## Volume per atom of Al3AsP2 (Imm2) as a function of strain along [001] under uniaxial stress

Which strain along [001] under uniaxial stress brings the volume per atom of Al3AsP2 (Imm2) to 21.10 Å³? We accept results within 0.01 Å³. Each run is done with VASP 6.6.1 at the PBEsol level. Runs are only possible at -2.25, -1.5, -0.75 and 0 %.

At 0 %, the first calculation gives 21.24 Å³.
The last result is too high. The relevant physics is that stretching a crystal usually gives it more volume. −0.75 % lies on the side this suggests. Its result is 21.19 Å³.
A straight line through the last two points hits the target near −2.10 %. Running at −2.25 %, the closest setting, gives 21.09 Å³.
The result falls within the tolerance. The search is done, with three runs in total.

This table gathers all runs described so far. Each row is one run, in order.

| strain (%) | volume per atom (Å³) |
|---|---|
| 0 | 21.24 |
| −0.75 | 21.19 |
| −2.25 | 21.09 |